### A target elastic constant C13 among crystals of space group R3m that contain carbon

Which of 13 crystals of space group R3m that contain carbon has an elastic constant C13 of 42 GPa, within 5 GPa? We calculated the elastic constant C13 for one candidate at a time with PET-OMAD-S in UPET 0.3.1. The formation energy of each candidate is already known from earlier calculations:

| candidate | formation energy (eV/atom) |
|---|---|
| TaNbVC2 | −0.5711 |
| HfWSiC | −0.3787 |
| ZrSiC2 | 0.0449 |
| NbVSiC | −0.5119 |
| In2CS | 0.2572 |
| Si4GeCN8 | −0.4928 |
| Ta3Nb2C5 | −0.0885 |
| Al2CS | −0.4504 |
| ZrSi6Ge2C5 | 0.1097 |
| Mo2Si5C7 | 0.0004 |
| Ti3Nb2CN4 | −1.4694 |
| Ga2CS | −0.0691 |
| GeSn4C5 | 0.8693 |

For crystals of space group R3m that contain carbon, earlier results show that a higher formation energy mostly goes with a lower elastic constant C13. The choice of candidate follows this. The search starts with HfWSiC, giving 153 GPa. That is too high, so next is a crystal with a higher formation energy: In2CS, at 0.2572 eV/atom. It gives 34 GPa. A straight line through the last two results puts the target at a formation energy of about 0.2145 eV/atom. Of those left, ZrSi6Ge2C5 comes nearest (0.1097 eV/atom), and it gives 45 GPa. That identifies the crystal sought, and no further candidates are needed.